This run series determines the biaxial strain in the (001) plane at which the in-plane stress of ZrSiS (P4/nmm) reaches -3.920 GPa, within 0.900 GPa. Each run is a MACE-MPA-0+D3(BJ) calculation in MACE. Runs are possible only at the following settings: -2.4, -1.2, +1.2 and +2.4 %.

The starting setting is +1.2 %. The calculated value there is 4.439 GPa. The value so far is too high. Since more stretching needs more tensile stress, the next setting is taken from the side this points to. That setting is -1.2 %. It gives -4.513 GPa. The result matches the target of -3.920 GPa within the tolerance. No further runs are needed.